**Finding the pressure that gives TaNbV2Si4 (Pmmm) the wanted lattice parameter c**

Here the target is a lattice parameter c of 7.493 Å for TaNbV2Si4 (Pmmm), within 0.005 Å, and the quantity we vary is the pressure. Calculations are done with PBEsol in GPAW 26.7.0. Keep in mind that calculations are available only at 0, 4, 8 and 16 GPa, so the answer has to be one of these settings.

At 0 GPa, the first calculation yields 7.586 Å.

So far the result is too high. Recall that pressure usually shortens the lattice parameters. Following that, we try 8 GPa next and obtain 7.536 Å.

A linear estimate from the last two points puts the target near 14.9 GPa. We take the closest setting, 16 GPa, and obtain 7.491 Å.

The result lies within the tolerance, and we are done.

All runs discussed so far are collected below in the order in which they were made.

```
pressure (GPa)  c (Å)
0               7.586
8               7.536
16              7.491
```